Question: at which biaxial strain in the (100) plane does the density of NiPdSi2 (P2_1) reach 7.050 g/cm³, within 0.010 g/cm³? Calculations with PET-OMat-S in UPET answer it. Runs are possible only at 0, +1.5, +3 and +4.5 %.

At +3 %, the first result is 6.887 g/cm³. With the value too low, the search turns to +1.5 %, because stretching a crystal usually lowers its density. The run gives 6.982 g/cm³. A straight line through the last two runs reaches the target near +0.4 %. The nearest available setting is 0 %, which gives 7.056 g/cm³. This meets the target of 7.050 g/cm³ within the tolerance, and the search stops.

All runs described above appear here in the order of their execution.

```json
[
  {"strain (%)": 3, "density (g/cm³)": 6.887},
  {"strain (%)": 1.5, "density (g/cm³)": 6.982},
  {"strain (%)": 0, "density (g/cm³)": 7.056}
]
```